# Target volume per atom within crystals of space group Imm2 that contain silicon

Among 12 crystals of space group Imm2 that contain silicon, the search looks for a volume per atom of 14.566 Å³, within 0.600 Å³. Each candidate is calculated in turn with PBEsol in GPAW.

Known mean atomic masses of the candidates:

```json
[
  {"candidate": "Ti2SiSnO8", "mean atomic mass (u)": 30.9},
  {"candidate": "Zr2SiSnO8", "mean atomic mass (u)": 38.1},
  {"candidate": "Si7Sn3", "mean atomic mass (u)": 55.3},
  {"candidate": "HfWSi2O8", "mean atomic mass (u)": 45.5},
  {"candidate": "TiSiO4", "mean atomic mass (u)": 23.3},
  {"candidate": "Si3Ge", "mean atomic mass (u)": 39.2},
  {"candidate": "CoPdRuSi6", "mean atomic mass (u)": 48.3},
  {"candidate": "Hf2SiSnO8", "mean atomic mass (u)": 52.6},
  {"candidate": "ZrHfSi2O8", "mean atomic mass (u)": 37.8},
  {"candidate": "SiGe2Sn3", "mean atomic mass (u)": 88.2},
  {"candidate": "Si3Ge7", "mean atomic mass (u)": 59.3},
  {"candidate": "Si2Sn", "mean atomic mass (u)": 58.3}
]
```

Guide for crystals of space group Imm2 that contain silicon, from earlier results: a higher mean atomic mass mostly comes with a larger volume per atom.

Calculated first, Zr2SiSnO8 has a volume per atom of 11.306 Å³. Too low, so next is HfWSi2O8, with its higher mean atomic mass (45.5 u). It comes out at 9.842 Å³. HfWSi2O8 goes the wrong way despite its mean atomic mass. Other factors count too, and the search continues. To bring the value up, Si2Sn follows, whose mean atomic mass of 58.3 u is higher. Result: 24.374 Å³. A straight line through the last two results puts the target at a mean atomic mass of about 49.7 u. Of those left, CoPdRuSi6 comes nearest (48.3 u) and gives 14.175 Å³. This is the crystal that was sought, and the search ends.